Identifying a crystal among germanium-doped crystals that contain sulfur with a required gap between filled and empty levels

Which of 9 germanium-doped crystals that contain sulfur has a gap between filled and empty levels of 0.223 eV, within 0.050 eV? The gap between filled and empty levels is calculated for one candidate at a time with PBEsol in the unnamed code. The table below lists the distance to the site's neighbours of each candidate, taken from previous calculations.

| candidate | crystal structure | defect | mean distance to neighbours (Å) |
|---|---|---|---|
| MgCu2SiS4 | Pmn2_1 | Ge-doped, cell of 32 atoms | 2.24 |
| CuCSN | R3m | Ge-doped, cell of 52 atoms | 1.68 |
| ZnAg2SnS4 | I-42m | Ge-doped, cell of 32 atoms | 2.26 |
| SiS2 | I-42d | Ge-doped, cell of 48 atoms | 2.23 |
| In2Ag2Se3S | C2 | Ge-doped, cell of 32 atoms | 2.49 |
| In2HgS4 | I4_1/amd | Ge-doped, cell of 28 atoms | 2.53 |
| CuSbS2 | Pnma | Ge-doped, cell of 32 atoms | 2.51 |
| InS | – | Ge-doped, sheet, cell of 36 atoms | 2.49 |
| CdAg2SiS4 | Pmn2_1 | Ge-doped, cell of 32 atoms | 2.24 |

Previous calculations on germanium-doped crystals that contain sulfur show that a smaller gap between filled and empty levels is mostly found together with a larger distance to the site's neighbours. The next candidate is chosen with this in mind.

Calculation begins with Ge-doped MgCu2SiS4, which gives 1.367 eV.

Since the value exceeds the target, the next candidate has a larger distance to the site's neighbours. This is Ge-doped In2HgS4 (2.53 Å), which yields 0.000 eV.

The result is too low, so a crystal with a smaller distance to the site's neighbours is taken next: Ge-doped In2Ag2Se3S, with a distance to the site's neighbours of 2.49 Å. It gives 0.000 eV.

Being too low, the last result points to a smaller distance to the site's neighbours. Ge-doped ZnAg2SnS4, with 2.26 Å, is calculated next and gives 0.206 eV.

This candidate satisfies the target within the tolerance, which completes the search after four runs.